Among 11 films with (11-20) faces, we seek one whose ionisation energy is 4.854 eV, within 0.090 eV. Calculations with HSEsol in VASP check the candidates one at a time. The atom positions and cell shapes come from an earlier relaxation with PBEsol.

Past calculations have worked out the band gap for each of these crystals. The table below collects them.

```
candidate          crystal structure                    film  band gap (eV)
AlIn2AsP2(11-20)                P3m1                   8.2 Å          1.850
CrCuS2(11-20)                    R3m                   6.9 Å          0.752
LuCuS2(11-20)                   P3m1                   7.6 Å          2.741
ZnHgSeS(11-20)                  P3m1                   4.0 Å          3.059
GaIn2As3(11-20)                 P3m1                   6.3 Å          0.867
VInC2(11-20)                     R3m                   6.8 Å          0.893
Zn2Hg2TeS3(11-20)                  –  8 Å, Te at the surface          2.313
KBrO3(11-20)                     R3m                  11.8 Å          5.487
YScIn2N4(11-20)                 R-3m                   8.3 Å          0.868
Zn2SeS(11-20)                    R3m                   7.8 Å          3.271
Ge(11-20)                   P6_3/mmc        10.0 Å, H-capped          1.711
```

Among films with (11-20) faces, a larger band gap mostly goes with a higher ionisation energy, according to earlier results. The search uses this to pick the next candidate. For KBrO3(11-20), the first candidate, the ionisation energy is 7.616 eV. The result is above the target. We turn to a crystal with a smaller band gap: Ge(11-20), at 1.711 eV. Its result is 4.914 eV. The result is within the tolerance of the target value. This crystal is the answer.